Calculations with SevenNet-l3i5 in SevenNet 0.13.0 are used to find a biaxial strain in the (0001) plane for Al2AsP (R3m). At that setting, the volume per atom should equal 21.1 Å³ within 0.1 Å³. Calculations are available only at the following settings: -3, -2, -1 and 0 %.

The first run, at 0 %, gives 22.0 Å³. So far the result is too high. It is known that stretching a crystal usually gives it more volume. The search therefore moves to -2 %. The value there is 21.4 Å³. A straight line through the two latest results suggests about -3.0 %. Since -3 % is the nearest setting, we run there. It gives 21.1 Å³. That value falls within the tolerance, and the search stops here.